At which thickness of a hydrogen-capped film with (111) faces does the band gap of Si (diamond) reach 0.862 eV, within 0.010 eV? Calculations with PBE in GPAW answer this. Calculations are available only at 9.5, 12.6, 15.8 and 18.9 Å.

At 12.6 Å, the first run gives 1.006 eV.

A second run is needed to find the direction, as the value is too high. At 18.9 Å it gives 0.861 eV.

The result is within the tolerance, and no further run is needed.